Searching crystals that contain sulfur for a given mean nearest-neighbour distance

I look for a mean nearest-neighbour distance of 2.4499 Å, within 0.0200 Å, among 13 crystals that contain sulfur. The calculations are done with r2SCAN in VASP, one crystal at a time.

I already know the mean atomic mass of all candidates. Here it is:

<table>
<tr><th>candidate</th><th>mean atomic mass (u)</th></tr>
<tr><td>V2MoS6 (P4_2/mnm)</td><td>43</td></tr>
<tr><td>Hg6Se5S (P3m1)</td><td>136</td></tr>
<tr><td>MgCu4S5 (I-4)</td><td>44</td></tr>
<tr><td>Sc4Cu4Se7S (Imm2)</td><td>64</td></tr>
<tr><td>Zn4Se3S (P-43m)</td><td>66</td></tr>
<tr><td>Sc2GeTe2S2 (Imm2)</td><td>69</td></tr>
<tr><td>Ni4WMo3S16 (C2)</td><td>51</td></tr>
<tr><td>CsLuCdS3 (Cmcm)</td><td>86</td></tr>
<tr><td>GaCuS2 (P-4m2)</td><td>49</td></tr>
<tr><td>PbS (P6_3mc)</td><td>120</td></tr>
<tr><td>Cd2Hg2Te2SeS (Pmm2)</td><td>124</td></tr>
<tr><td>V4FeS8 (F-43m)</td><td>40</td></tr>
<tr><td>Zn3CdHg2Se3S3 (Cm)</td><td>87</td></tr>
</table>

For crystals that contain sulfur, I know from earlier results that the mean nearest-neighbour distance mostly rises with the mean atomic mass. Where I need a larger mean nearest-neighbour distance, I pick a candidate whose mean atomic mass is higher.

1. To begin, I calculate GaCuS2 and obtain a mean nearest-neighbour distance of 2.2879 Å.
2. The value falls short, so I look for a higher mean atomic mass and pick Sc2GeTe2S2, at 69 u. Its result is 2.5809 Å.
3. A linear estimate from the last two runs gives a mean atomic mass of about 60 u. The closest candidate still available is Sc4Cu4Se7S, at 64 u, and it comes out at 2.4319 Å.

This is near enough to 2.4499 Å, and I take this crystal as the one sought.